## Matching a wanted band gap within crystals that contain tin

I searched 12 crystals that contain tin for a band gap of 0.845 eV, with a tolerance of 0.100 eV, calculating one candidate at a time with GLLB-SC in GPAW. The structures were relaxed beforehand with PBE, not with the method used for these values.

These are the candidates and their mean atomic mass, which I already had.

```
candidate	structure	mean atomic mass (u)
SnSiO4	R-3m	35.13
Si9SnC2	P3	32.96
Mg4SiGe2SnN8	P1	31.33
SrSnSe2	P4/mmm	91.07
Sn3N4	Fd-3m	58.88
SnPbB12	P4/mmm	32.55
SnSiO4	I4_1/amd	35.13
Ge6Sn3Te3SeS5	P31m	78.55
GeSnO4	P-42_1m	42.56
MgSnPb4S6	P2/m	97.01
SrSnSe2	Imma	91.07
Na4SnS4	P-42_1c	37.66
```

Earlier results for crystals that contain tin suggest that the band gap is mostly smaller when the mean atomic mass is higher. That guided my choice.

For SnSiO4 (I4_1/amd), my first candidate, the band gap is 4.288 eV. With the value too high, the next candidate is SrSnSe2 (Imma), with a higher mean atomic mass (91.07 u). It yields 0.810 eV. So this crystal is the answer, after two runs.